## A wanted density among crystals of space group C2/m: search notes

I go through 12 crystals of space group C2/m one by one, calculating the density with PBEsol in VASP 6.6.1, until one is within 0.30 g/cm³ of 9.86 g/cm³. The candidates with their known mean atomic mass:

```
candidate,mean atomic mass (u)
TaV2CrC4,47.86
Pd3Bi2Se2,127.88
SrYGa8,73.43
YSc2In2N5,47.85
Ti2V2CN,37.27
Hf4Ta3C7,95.78
Ga4GeO8,36.89
Sc4Te3Se,80.20
BiSbTe3,142.71
YAl2Cu3O6,35.79
NaTlSb2Te4,122.66
In2Ag2Au3Bi3,166.32
```

For crystals of space group C2/m, earlier results suggest that the density is mostly higher where the mean atomic mass is higher. I pick candidates on that basis.

1. Run 1 is TaV2CrC4, giving 8.54 g/cm³.
2. Too low, so next a crystal with a higher mean atomic mass: SrYGa8, at 73.43 u. It gives 6.17 g/cm³.
3. SrYGa8 does not follow the guide: its result is further off. So mean atomic mass is not the only thing that matters, and I continue. Since the value is too low, I pick Pd3Bi2Se2, whose mean atomic mass is higher at 127.88 u. Result: 9.95 g/cm³.

It matches 9.86 g/cm³ within the tolerance, so this is the crystal I wanted.